Among 11 films with (11-20) faces, we look for a crystal whose electron affinity equals 3.32 eV within 0.09 eV. Each candidate is calculated in turn with PBEsol in GPAW 26.7.0.

The table below lists the band gap of each candidate from earlier calculations.

```
candidate          crystal structure             film  band gap (eV)
Ge2Sn(11-20)                    P3m1  6.3 Å, H-capped           0.96
K4ZnAsP(11-20)                   R3m           14.1 Å           0.48
BaTlSiH(11-20)                  P3m1            4.5 Å           0.22
MgSnN2(11-20)                    R3m            3.4 Å           1.21
CsLuS2(11-20)                   R-3m            4.0 Å           2.87
Na2Li2TeSe(11-20)                R3m            9.4 Å           2.25
Ba2HF3(11-20)                    R3m            8.7 Å           3.34
MgS(11-20)                  wurtzite            6.0 Å           3.24
AlN(11-20)                  wurtzite            9.3 Å           3.03
AlIn3P4(11-20)                  P3m1            6.1 Å           1.18
ZnHgSe2(11-20)                  P3m1            8.3 Å           1.27
```

The choice follows a trend from earlier results for films with (11-20) faces: those with a larger band gap mostly show a smaller electron affinity. For K4ZnAsP(11-20), the first candidate, we obtain an electron affinity of 2.39 eV. Being below the target, this points to a crystal with a smaller band gap, and BaTlSiH(11-20), at 0.22 eV, yields 3.35 eV. This crystal is the one sought, and the search ends.